Using PBEsol in VASP 6.6.1, we look for the pressure at which the lattice parameter a of Al2GaN3 (C222) equals 4.421 Å to within 0.003 Å. Only the settings 0, 2.5, 5 and 7.5 GPa can be computed, and the search is restricted to these values.

A first run at 2.5 GPa yields 4.401 Å.

The result so far is too low, and pressure usually shortens the lattice parameters. On that basis the search continues with 0 GPa, which returns 4.419 Å.

That is close enough to the target of 4.421 Å, and the search stops after two runs.